We want to know the shear strain ε_xy for which the minimum direct gap of BAs (zinc blende) comes to 3.17 eV within 0.02 eV. Calculations with PBEsol, carried out in the unnamed code, will tell us. Only 0, +0.29, +0.57, +0.86, +1.14, +1.43, +1.71 and +2 % are available as settings for the runs, and any answer must be chosen from among them.

We begin with a run at +2 %, which gives 2.78 eV. Run one took an extreme setting and fell short. Settings on one side are all that is left. Trying +1.43 % gives 2.91 eV.

A straight line through the last two runs reaches the target at about +0.29 %. The nearest available setting is +0.29 %, and it gives 3.18 eV. That is close enough to the target of 3.17 eV, and the search stops after three runs.

For reference, all of these runs are collected in the following table in the order they were made.

```
strain (%)  minimum direct gap (eV)
2                              2.78
1.43                           2.91
0.29                           3.18
```